At which pressure does the lattice parameter c of Hf4Mo2BN (P-3m1) come to 14.22 Å, within 0.02 Å? We answer this with calculations using PET-OMAD-S in UPET 0.3.1. We restrict the calculations to the settings 0, 4, 8 and 16 GPa, since the setup admits no others.

Starting at 0 GPa, we find 14.34 Å. So far the value is too high. We know that pressure usually shortens the lattice parameters. The next run therefore uses 8 GPa and returns 14.15 Å. The last two runs define a line that meets the target at roughly 5.1 GPa. We take the nearest setting, 4 GPa, and get 14.23 Å. The result meets the target of 14.22 Å within the tolerance, so the search stops here.